The aim was to find, among 10 crystals that contain arsenic, a crystal whose band gap is 1.50 eV to within 0.06 eV. Each candidate was calculated separately using SCAN in GPAW. The geometries used here come from an earlier relaxation with PBEsol. Below, the candidates are listed with their mean atomic mass, known in advance.

```
candidate,mean atomic mass (u)
InAs (rock salt),94.87
Al5Ga2InAs6N2 (Pm),54.17
TaAs (wurtzite),127.94
Al5Ga2InAs6P2 (Pm),56.29
KZnAs (P6_3/mmc),59.80
In2SbAs (P3m1),106.58
GaInAsP (P3m1),72.61
Al2GaAsP2 (P3m1),43.43
GaAlAs2 (Cm),61.64
AlGa3Sb2As2 (P3m1),78.69
```

Among crystals that contain arsenic, a higher mean atomic mass has generally gone together with a smaller band gap in earlier results. The selection here is guided accordingly. Starting with GaAlAs2, the result is 1.22 eV. That is too low, so the next candidate should have a lower mean atomic mass: Al5Ga2InAs6N2, at 54.17 u. It gave 0.00 eV. The result for Al5Ga2InAs6N2 moved away from the target, against the rule of thumb, so the mean atomic mass is evidently not all that counts. Since the result is below the target, I chose a crystal with a lower mean atomic mass, namely Al2GaAsP2 (43.43 u), which gave 1.49 eV. This is the crystal in question, and the search ends after three runs.